This part records a search among 10 crystals of space group P4/mmm that contain oxygen for a volume per atom of 9.63 Å³, within 0.30 Å³. Each candidate was calculated on its own with PBE in VASP 6.6.1.

The mean atomic mass of each candidate was already known. I list it below.

```
candidate  mean atomic mass (u)
TaHO2                      53.5
MgCuO2                     30.0
LiMg6InO8                  24.7
DyBi2BrO4                  90.5
SrFe2SnO6                  41.4
Ba2CaPbO                  107.6
ZrGeO4                     38.0
Re2MoO9                    51.0
SrFeO2                     43.9
Sr2TaVO6                   50.3
```

For crystals of space group P4/mmm that contain oxygen, the earlier data suggest a pattern: the mean atomic mass and the volume per atom mostly rise together. So when I needed a larger volume per atom, I looked at candidates with a higher mean atomic mass.

I started with ZrGeO4, whose volume per atom came out as 10.46 Å³. Since the result was too high, the next candidate needed a lower mean atomic mass. I chose MgCuO2, with 30.0 u, and got 9.55 Å³. The value is close enough to 9.63 Å³, so this crystal is the one I wanted, found after two runs.